We search 8 crystals of space group P6_3/mmc that contain phosphorus for one with a minimum optical phonon frequency of 71 cm⁻¹. A deviation of up to 2 cm⁻¹ is accepted. Each candidate is calculated in turn with PET-MAD-S 1.6 in UPET. The following table lists the mean nearest-neighbour distance of the candidates. Each value is taken from earlier calculations.

| candidate | mean nearest-neighbour distance (Å) |
|---|---|
| SrIn2P2 | 2.7295 |
| Na3P | 2.8733 |
| CaIn2P2 | 2.6899 |
| Hf2AsP | 2.6057 |
| ScTaP2 | 2.5635 |
| SrPdP | 2.6865 |
| BaIn2P2 | 2.7708 |
| Nb2BP | 2.3560 |

Within crystals of space group P6_3/mmc that contain phosphorus, crystals with a larger mean nearest-neighbour distance mostly show a lower minimum optical phonon frequency. This comes from earlier results. It guides which candidate we try. The search begins with ScTaP2, which gives 76 cm⁻¹. The value is too high. We therefore choose a crystal with a larger mean nearest-neighbour distance. That crystal is SrPdP, with 2.6865 Å. It gives 71 cm⁻¹. The value meets the target of 71 cm⁻¹. The search ends with this crystal.